The task is to find, among 16 arsenic-doped crystals, one whose maximum gap near the Fermi level is 0.689 eV to within 0.020 eV. Each candidate is calculated in turn with PBE+D3(BJ) in VASP. From earlier calculations we already know the change in volume per atom of every candidate. These values are collected in the following table.

| candidate | crystal structure | defect | change in volume (%) |
|---|---|---|---|
| SiS2 | Ibam | As-doped, cell of 36 atoms | 0.2 |
| Mo2SeS3 | Pmn2_1 | As-doped, cell of 24 atoms | -0.6 |
| Sb2Te2S | R3m | As-doped, cell of 35 atoms | -1.5 |
| Sb4Te3Se3 | P1 | As-doped, cell of 30 atoms | -2.3 |
| W3MoSe8 | Pmm2 | As-doped, cell of 24 atoms | -0.8 |
| WSe2 | P6_3/mmc | As-doped, +4.5% biaxial strain in the (0001) plane, cell of 24 atoms | -1.2 |
| WS2 | P6_3/mmc | As-doped, cell of 24 atoms | -0.1 |
| W4Se7S | P3m1 | As-doped, cell of 36 atoms | -0.3 |
| W3MoTe2Se6 | P3m1 | As-doped, cell of 48 atoms | -0.9 |
| InS | R3m | As-doped, cell of 28 atoms | 0.4 |
| W3MoTe4Se4 | Pmm2 | As-doped, cell of 24 atoms | -2.2 |
| BiSb3Te5S | R3m | As-doped, cell of 40 atoms | -1.5 |
| W2SeS3 | Pmn2_1 | As-doped, cell of 24 atoms | -0.9 |
| WMo3TeSe7 | Cm | As-doped, cell of 24 atoms | -1.1 |
| Se | P3_121 | As-doped, +3% biaxial strain in the (0001) plane, cell of 27 atoms | -1.0 |
| WSeS | P-3m1 | As-doped, +1.5% biaxial strain in the (0001) plane, cell of 24 atoms | -0.6 |

Earlier results for arsenic-doped crystals show that those with a larger change in volume per atom mostly have a larger maximum gap near the Fermi level. We use this to guide the choice.

For As-doped WSe2, our first candidate, the calculation gives 0.237 eV. To bring the result up, we pick a crystal with a larger change in volume per atom, namely As-doped WS2 at -0.1 %. The calculation gives 0.678 eV. This crystal is the one we were looking for, since its result lies within the tolerance of the target.